I am looking for the strain along [100] under uniaxial stress at which the band gap of AlGa2N3 (Immm) comes to 1.18 eV (within 0.01 eV), using PBEsol in Quantum ESPRESSO. Runs are possible only at -3, -2, -1 and 0 %, so the answer has to come from these settings.

At 0 % I get 1.28 eV. Since the first value, taken at one end of the available settings, was too high, the remaining candidates all lie on a single side. Next comes −1 %, and it gives 1.23 eV.

A straight line through the last two runs reaches the target at about −2.0 %. The nearest available setting is −2 %, which gives 1.18 eV. This meets the target within the tolerance, so I concluded the search after three runs.